Selecting a crystal by elastic constant C44 from crystals that contain arsenic

Of 17 crystals that contain arsenic, one is sought whose elastic constant C44 comes to 26.7 GPa, within 2.0 GPa. Each candidate is calculated in turn with PET-OMat-S in UPET.

Earlier calculations give the volume per atom of each candidate:

```
candidate       structure  volume per atom (Å³)
MgGeAsP               R3m                24.489
Cr2BiAsO6              R3                12.621
Al4In3As4P3           R3m                24.718
Sr3AsBr3            Pm-3m                35.624
AlIn5As3N3           P3m1                21.300
CoRhAs              P-62m                13.959
V3As2Se3            P-62m                17.789
Al4In2BiAs4P         P3m1                26.195
Al5SbAs3P             R3m                24.211
In5SbAs4            I-4m2                30.991
AlGa2AsN2            P3m1                14.950
Mg4As2Te            P-6m2                30.443
AlGaInAs3          P6_3mc                25.595
BAs           zinc blende                13.980
Zr2AsN             P4/mmm                16.613
Hf3As4              I-43d                19.296
Cu2AuAsS4           P-42m                20.047
```

For crystals that contain arsenic, earlier results link a larger volume per atom to a lower elastic constant C44 in most cases. The choice of the next candidate follows this trend. The first candidate is AlGa2AsN2, with an elastic constant C44 of 55.2 GPa. This is too high, so the next candidate has a larger volume per atom: AlIn5As3N3, at 21.300 Å³. It gives 23.5 GPa. Drawing a straight line through the last two results gives a volume per atom of about 20.659 Å³. Cu2AuAsS4, with 20.047 Å³, lies nearest and yields 25.8 GPa. The result lies within the tolerance, so this crystal is the one sought. The search took three runs.